The aim is to find the biaxial strain in the (110) plane at which the in-plane stress of Zr2HfTiO8 (I-42m) equals -2.328 GPa to within 0.200 GPa. Calculations were performed with PBE in VASP. Calculations are available only at -1.5, -0.75, +0.75 and +1.5 %.

The search starts at +0.75 %, with a result of 0.957 GPa. It is known that more stretching needs more tensile stress. As the value so far is too high, the next run used -0.75 % and yielded -1.042 GPa. Drawing a straight line through the last two points places the target at about -1.71 %. The run at -1.5 %, the nearest available setting, gives -2.333 GPa. The result agrees with the target of -2.328 GPa within the tolerance, so no further runs were made.